The aim is to find the pressure that brings the density of HfWO5 (Pmn2_1) to 7.88 g/cm³, to within 0.06 g/cm³. Calculations use r2SCAN in VASP. Only the settings 0, 4, 8 and 16 GPa are available for runs.

We start at 0 GPa and obtain 7.39 g/cm³. It is known that pressure raises the density. As the current value is too low, the search moves to 8 GPa and obtains 7.70 g/cm³. A straight line through the last two runs reaches the target at about 12.6 GPa. The nearest available setting is 16 GPa, which gives 7.98 g/cm³. The search ends without a match. Between the neighbouring settings 8 GPa and 16 GPa the results bracket 7.88 g/cm³, but both miss the tolerance. 16 GPa comes closest at 7.98 g/cm³. Interpolating linearly, the target would be reached at about 13.1 GPa.